Which biaxial strain in the (001) plane gives YSc2N3 (C2/m) the wanted volume per atom

To find the biaxial strain in the (001) plane that gives YSc2N3 (C2/m) a volume per atom of 12.679 Å³ within 0.010 Å³, I ran PBE calculations in Quantum ESPRESSO. We can only run the calculations at 0, +0.5, +1 and +1.5 %.

I started at 0 %, which gives 12.576 Å³. The value so far is too low. Since stretching a crystal usually gives it more volume, the next run was +1 %, which gave 12.774 Å³. From a straight line through the last two points, the target falls at about +0.52 %. At +0.5 %, the nearest setting, the result is 12.676 Å³. That is within the tolerance of the target, so the search ends here.